Tuning the strain normal to the plane of AlGa3In2N6 (Pm) by biaxial strain in the (001) plane

To establish the biaxial strain in the (001) plane at which the strain normal to the plane of AlGa3In2N6 (Pm) equaled -0.3 % to within 0.1 %, a series of PBE calculations was run in Quantum ESPRESSO 7.5. Only the settings -1.5, -0.75, +0.75 and +1.5 % were available for the calculations.

We started at -1.5 % and obtained 0.7 %. It is known that a crystal that is stretched in a plane usually gets thinner across it. As the current value was too high, -0.75 % was tried next and yielded 0.4 %.

A linear estimate from the last two runs placed the target near +1.00 %. The run at +0.75 %, the closest available setting, yielded -0.3 %. With this value within the tolerance, the search ended.